Ionisation energy screening across films that contain indium

Sought: a crystal, out of 12 films that contain indium, whose ionisation energy is within 0.1 eV of 3.6 eV. Method: r2SCAN. Program: the unnamed code. One candidate per run.

For each candidate, the band gap from earlier calculations is as follows.

```
candidate          crystal structure                   film  band gap (eV)
In5P3N2(11-20)                   R3m                  5.8 Å           0.70
InCl(001)                       Cmcm                  6.8 Å           2.31
Al3InN4(11-20)                  P3m1                  6.4 Å           1.82
Y2Sc3In5N10(010)                   –  8 Å, Y at the surface           0.16
ScInO3(0001)                     R-3                 14.2 Å           3.49
Al3InSb3As(11-20)                R3m                  4.3 Å           1.03
AlGa2In3P6(100)                   C2                 12.0 Å           1.58
GaInP2(11-20)                   P3m1                  6.0 Å           1.35
InHgPSe(11-20)                   R3m                 10.5 Å           1.08
GaInSb2(100)                  Pmn2_1                  4.5 Å           1.26
In2CuAsSe2(100)                I-4m2                  4.2 Å           0.75
In2WO6(001)                 P4_2/mnm                  4.8 Å           1.57
```

Earlier results for films that contain indium show that those with a larger band gap mostly have a higher ionisation energy. This guides the choice of candidates.

Starting with InCl(001) gives 5.4 eV.

The result is too high. In5P3N2(11-20), with a smaller band gap of 0.70 eV, follows and gives 5.2 eV.

This is too high, so a crystal with a smaller band gap is next: Y2Sc3In5N10(010), with a band gap of 0.16 eV. It gives 3.6 eV.

This is within the tolerance of the target, so this crystal is the one sought.